### Screening crystals of space group C2/m that contain oxygen for a target band gap

Goal: find one of 11 crystals of space group C2/m that contain oxygen with a band gap of 1.687 eV, within 0.200 eV. Candidates are calculated one by one with r2SCAN in the unnamed code.

The following table gives the known formation energy of the candidates. All values are from earlier calculations.

```
candidate	formation energy (eV/atom)
V3IrO8	-2.195
Cs2CuAgO2	-0.961
NaAu7O4	-0.204
Al2NiCu3O6	-1.843
Ca2HfSnO6	-3.057
Mg2VO3	-2.720
TiO2	-3.330
TlCu7O4	-0.503
Ca3Nb2O8	-3.123
Na2LiRh3O6	-1.362
Hf2N2O	-2.400
```

The choice follows a trend seen in earlier results for crystals of space group C2/m that contain oxygen. When the formation energy is higher, the band gap is mostly smaller.

The first candidate is NaAu7O4. Its band gap comes out as 0.916 eV.

The result is below the target. Next is Cs2CuAgO2, whose formation energy is lower, at -0.961 eV/atom. It gives 1.411 eV.

By a straight line through the last two points, the target lies at a formation energy near -1.383 eV/atom. We pick Na2LiRh3O6, with -1.362 eV/atom. It gives 1.732 eV.

The search is complete. This is the crystal it was looking for.